The task was to find a crystal with a density of 4.317 g/cm³, within 0.200 g/cm³, among 12 crystals that contain silicon. Calculations used r2SCAN in VASP, one crystal after another.

For each candidate, the mean atomic mass was known in advance. The table gives it.

| candidate | structure | mean atomic mass (u) |
|---|---|---|
| TaSi2 | cubic Laves | 79 |
| SiSn2 | P3m1 | 89 |
| Si3N4 | I-43d | 20 |
| SiGe3 | P-4m2 | 61 |
| TiSi | P4/mmm | 38 |
| MgSi | Cmcm | 26 |
| ZrSi2 | P6/mmm | 49 |
| Si2S | P6_3/mmc | 29 |
| Co3Si | P6_3/mmc | 51 |
| SiSe | zinc blende | 54 |
| SiS3 | Cu3Au type | 31 |
| NiSi2 | fluorite | 38 |

Among crystals that contain silicon, a higher mean atomic mass had mostly gone with a higher density in earlier results. We used this to choose. A first calculation on SiS3 gave a density of 3.100 g/cm³. This was too low. We picked TiSi, with a higher mean atomic mass of 38 u. The result was 4.404 g/cm³. The crystal matched the target. We stopped here.